Here we search for the biaxial strain in the (001) plane at which the in-plane stress of FeNi5Pt2 (P4/mmm) equals 1.910 GPa to within 0.300 GPa, using PET-OMat-S in UPET. Calculations are only available at the following settings: -1.5, -0.75, +0.75 and +1.5 %.

The first run, at -1.5 %, gives -3.576 GPa. So far the result is too low. We know that more stretching needs more tensile stress, and that points the search toward +0.75 %. The run with +0.75 % gave 1.715 GPa. The run at +0.75 % gives 1.715 GPa, which meets the target. The search took two runs.